Our goal here: a density of 5.43 g/cm³ for MoSiC2 (P3m1), within 0.01 g/cm³, by choosing the right biaxial strain in the (0001) plane. All runs are done with r2SCAN in VASP 6.6.1. The settings we are able to run are -1.5, -0.75, 0, +0.75 and +1.5 %, and no others.

The first setting is 0 %, which gives 5.32 g/cm³. The result so far is too low. Since stretching a crystal usually lowers its density, the next run uses -0.75 %, which gives 5.37 g/cm³. Drawing a straight line through the last two results, the target lies near -1.65 %. The nearest available setting, -1.5 %, gives 5.43 g/cm³. This is within the tolerance of the target, so the search stops here.